Setting the lattice parameter b of YNbCoAu (Amm2) by pressure

Target: a lattice parameter b of 3.2746 Å for YNbCoAu (Amm2), tolerance 0.0060 Å. Variable: pressure. Calculations: PBEsol in CP2K. Calculations can be carried out for 0, 3, 6 and 12 GPa only, and at no other setting.

Run 1 at 0 GPa: 3.3418 Å. Value so far: too high. Known behaviour: pressure usually shortens the lattice parameters. Next setting: 3 GPa, result 3.3044 Å.

A straight line through the last two runs reaches the target at about 5.4 GPa. The nearest available setting is 6 GPa, which gives 3.2716 Å. The result meets the target of 3.2746 Å within tolerance. The search ends after three runs.

For reference, the runs described above are tabulated here in chronological order.

| pressure (GPa) | b (Å) |
|---|---|
| 0 | 3.3418 |
| 3 | 3.3044 |
| 6 | 3.2716 |